The band gap is to be calculated with HSE06 in VASP, one crystal at a time, until one of 11 crystals that contain phosphorus is found with a value of 2.55 eV, within 0.10 eV. All calculations start from structures that were relaxed earlier with PBE.

The mean atomic mass of each candidate is already known and is listed below.

| candidate | mean atomic mass (u) |
|---|---|
| K2PH4N (Pm) | 15.9 |
| Sc3BePS4 (P-43m) | 33.7 |
| GaBSbP (Pmm2) | 58.3 |
| GaCuPCl (R3m) | 49.9 |
| SnPN3 (Amm2) | 38.3 |
| Ga4In4As3P5 (Cm) | 69.9 |
| In4AsP3 (Cm) | 78.4 |
| SiSnP2 (P3m1) | 52.2 |
| InBBiP (Pmm2) | 91.4 |
| TaNb3As2P2 (Cm) | 83.9 |
| SiGeP8C4 (P-43m) | 28.3 |

The choice of candidates is guided by a trend seen in earlier results for crystals that contain phosphorus: where the mean atomic mass is higher, the band gap is mostly smaller. SnPN3 is calculated first, and its band gap is 2.66 eV. Since the value is too high, the next crystal should have a higher mean atomic mass. The choice is GaCuPCl, at 49.9 u, and it yields 2.55 eV. This meets the target: GaCuPCl gives 2.55 eV. In all, two runs were needed.